Out of 14 crystals of space group Cm, the goal is one with a minimum direct gap of 1.15 eV, within 0.20 eV. Candidates are calculated one after another with r2SCAN in GPAW 26.7.0.

Previous calculations have already provided the formation energy of all candidates, as shown here:

```
candidate	formation energy (eV/atom)
Al2GaIn2Sb5	-0.2538
Al4As2PN	-0.6403
SiSn	0.1258
MgZrS3	-1.6747
Al2SiGeO7	-2.7258
Cd4TeSeS2	-0.7115
MgSiO3	-2.6610
AlIn6As5P2	-0.4238
GaAgHg2Se3S	-0.4170
Si2Ge2Sn	0.0719
Sc2HfGeO7	-3.2104
Cd2TeSe	-0.6437
YSc3Al2N6	-1.7172
Y3Sc4N7	-2.0439
```

Looking at earlier results for crystals of space group Cm, the ones with a higher formation energy mostly show a smaller minimum direct gap, so the formation energy serves as a guide in the choice.

First up is MgZrS3, with a minimum direct gap of 0.74 eV.

The result is below the target, so I moved to a crystal with a lower formation energy, namely Y3Sc4N7 (−2.0439 eV/atom). That gives 1.10 eV.

So this crystal is the one, found after two runs.